We want the pressure at which Sr3ZrHfTiO9 (Amm2) has a minimum direct gap of 2.936 eV, with a tolerance of 0.010 eV. Each run is a rev-vdW-DF2 calculation in CP2K. The available settings are 0, 3, 6 and 12 GPa. Values between them cannot be run.

The first run, at 0 GPa, gives 2.848 eV. The result of the first run, made at the edge of the range of settings, was below the target. This leaves settings on one side only. Of these, 6 GPa is run next, with the result 2.954 eV. We know the target lies between the results for 0 GPa and 6 GPa, so we run at 3 GPa in between. It gives 2.903 eV. Settings 3 GPa and 6 GPa bracket the target of 2.936 eV, yet both results lie outside the tolerance, and no setting exists between them. The best available result is therefore 2.954 eV, obtained with 6 GPa. Drawing a straight line between the two results gives about 4.9 GPa as the point where the target would be reached.